## Solution: choosing among crystals that contain oxygen by minimum direct gap

Using revPBE in Quantum ESPRESSO 7.5, we calculate the minimum direct gap of 13 crystals that contain oxygen one by one until we find a minimum direct gap of 3.488 eV within 0.090 eV. Each crystal structure was first relaxed with PBEsol, and the calculations started from these geometries. Below is the mean atomic mass of each candidate, known before the search starts.

\begin{tabular}{lrr}
\hline
candidate & structure & mean atomic mass (u) \\
\hline
SnO2 & I-42d & 50 \\
TiSi3O8 & P3m1 & 22 \\
HfGeO4 & P-4m2 & 53 \\
BaTi2PbO6 & P4mm & 54 \\
MgO & R-3m & 20 \\
La2ScAlO6 & I4/m & 45 \\
Mg3ZnO4 & Cmmm & 25 \\
Mg3ZnO4 & R-3m & 25 \\
Al2GaInO6 & R3 & 33 \\
MgO & rock salt & 20 \\
Al4GaIn3O12 & R3 & 36 \\
ScInO3 & C2/m & 42 \\
TiSiO4 & P6\_3mc & 23 \\
\hline
\end{tabular}

Among crystals that contain oxygen, a higher mean atomic mass has so far mostly gone with a smaller minimum direct gap. This guides the choice of the next candidate.

1. The first calculation, for Al2GaInO6, gives 3.264 eV.
2. With the value too low, the next choice is Mg3ZnO4 (Cmmm), which has a lower mean atomic mass of 25 u and gives 3.575 eV.

That makes it the crystal we set out to find.